Using ABINIT with G0W0@LDA, we searched for the biaxial strain in the (100) plane that brought the minimum direct gap of HfSeS (P2/m) to 1.306 eV, within a tolerance of 0.008 eV. The calculations were carried out on structures relaxed with PBE+D3(BJ). Only the settings 0, +0.75, +1.5 and +2.25 % were available for the calculations.

A first calculation was performed at 0 % and yielded 1.199 eV. With the first result too low at an end of the available range, all remaining candidates lay on a single side. +0.75 % was tried next and gave 1.304 eV. This value fell within the tolerance, so the search was concluded after two runs.